The task was to find which of 8 crystals of space group R3m that contain selenium had an effective hole mass of 0.15 mₑ, within 0.02 mₑ. The effective hole mass was calculated with optB88-vdW in SIESTA for one candidate at a time.

Before the search, the minimum direct gap of each candidate was collected from earlier calculations:

| candidate | minimum direct gap (eV) |
|---|---|
| Mg5Se2S3 | 2.824 |
| GaSe | 0.503 |
| Mg7Se3S4 | 2.768 |
| Mg4CdSe2S3 | 2.176 |
| ZnSe | 1.323 |
| Cd7Se3S4 | 0.621 |
| Zn4CdSe2S3 | 1.306 |
| Zn4TeSe3 | 0.439 |

The choice was guided by earlier results for crystals of space group R3m that contain selenium, in which a larger minimum direct gap was mostly found together with a larger effective hole mass.

First, Zn4CdSe2S3 was calculated, giving an effective hole mass of 0.36 mₑ. The value was too high. The next candidate therefore had a smaller minimum direct gap: GaSe, with 0.503 eV, which gave 0.16 mₑ. This crystal was therefore the one sought, found after two runs.